Which pressure brings MgGeO2 (Amm2) to the wanted mean nearest-neighbour distance?

We calculate the mean nearest-neighbour distance of MgGeO2 (Amm2) with LDA in SIESTA at several values of the pressure, and stop when it reaches 1.965 Å within 0.002 Å. We restrict the search to 0, 5, 10 and 15 GPa, since the setup allows runs at these settings only.

The first run, at 0 GPa, gives 1.990 Å.
The result so far is too high. Since pressure usually brings the atoms closer together, the search moves to 10 GPa, which gives 1.965 Å.
The value is close enough to 1.965 Å, so no further runs follow.